## The thickness of a film with (100) faces at which GaTlSe2 (I4/mcm) reaches a target electron affinity

To find the thickness of a film with (100) faces giving GaTlSe2 (I4/mcm) an electron affinity of 5.008 eV (tolerance 0.010 eV), a series of PBEsol calculations was carried out in Quantum ESPRESSO. Calculations are available only at 4, 8, 11.9 and 15.9 Å.

The initial calculation, at 8 Å, returns 4.921 eV. This is too low, and a single run does not show which way to move, so a second run is made at 11.9 Å. It gives 4.977 eV. Still short of the target, though in the right direction. Going further, to 15.9 Å, gives 5.014 eV. The result is within the tolerance, and no further runs are needed.